We want to find, among 10 crystals that contain indium, one whose band gap is 1.468 eV to within 0.070 eV. Each candidate is calculated in turn with r2SCAN in the unnamed plane-wave code. The following table gives the volume per atom of the candidates, as found in earlier calculations.

```
candidate      structure  volume per atom (Å³)
InPd5                R32                15.628
NaInW2O8              P2                12.119
InAuPd      half-Heusler                20.785
LaInAs            I4_1md                27.890
Sc3InN4             Pmm2                13.716
Y2Al3In3N8          Cmm2                13.984
In3Co4Au           P-6m2                17.194
In3SbAsP            P3m1                29.707
Y2Sc2In3N7          Imm2                12.887
Al2In2As3P          Amm2                24.826
```

The choice is guided by a trend seen in earlier results for crystals that contain indium: a larger volume per atom mostly comes with a smaller band gap.

The first candidate is Y2Sc2In3N7, and its band gap comes out as 1.611 eV. This is too high, so we turn to a crystal with a larger volume per atom: Sc3InN4, with 13.716 Å³. It gives 1.770 eV. Contrary to the rule of thumb, Sc3InN4 takes us further from the target. The volume per atom alone does not decide the outcome. Being above the target, this points to a larger volume per atom, so we try Y2Al3In3N8 at 13.984 Å³. It yields 1.496 eV. It matches the target of 1.468 eV, and the search stops with this crystal.